Screening crystals of space group P-3m1 for a target formation energy

The question is which of 13 crystals of space group P-3m1 has a formation energy of −0.928 eV/atom, within 0.100 eV/atom. I answer it by calculating the candidates one after another with SevenNet-0 in SevenNet.

The table below gives the mean nearest-neighbour distance of each candidate, as known from earlier calculations.

| candidate | mean nearest-neighbour distance (Å) |
|---|---|
| VMnSb2 | 2.738 |
| Nb8CN7 | 2.204 |
| LaSc2BiO6 | 2.151 |
| NiRu2 | 2.610 |
| SrLa2Hf3O9 | 2.235 |
| Fe2Ni9Pt | 2.478 |
| NiAgSn2 | 2.662 |
| Co2PtSi6 | 2.304 |
| Ni3PdSi2 | 2.379 |
| Zr2HfSe6 | 2.834 |
| Rb2PtF6 | 2.219 |
| TaNb2C3 | 2.236 |
| HfMnIn2Si2 | 2.843 |

Earlier results for crystals of space group P-3m1 show that those with a larger mean nearest-neighbour distance mostly have a higher formation energy, and I used this to guide my choice.

Starting with LaSc2BiO6, I get −2.933 eV/atom for the formation energy. The value is too low. So the next pick is NiRu2, whose mean nearest-neighbour distance is larger, at 2.610 Å. It gives 0.130 eV/atom. From a linear estimate over the last two runs, the mean nearest-neighbour distance should be about 2.451 Å. The closest remaining candidate is Fe2Ni9Pt at 2.478 Å, which gives −0.017 eV/atom. Since the result is too high, I moved to Co2PtSi6, whose mean nearest-neighbour distance is smaller at 2.304 Å. The result is −0.475 eV/atom. The value is above the target. I therefore chose Nb8CN7, with its smaller mean nearest-neighbour distance of 2.204 Å, and got −0.948 eV/atom. I therefore ended the search here, since this is the crystal I set out to find.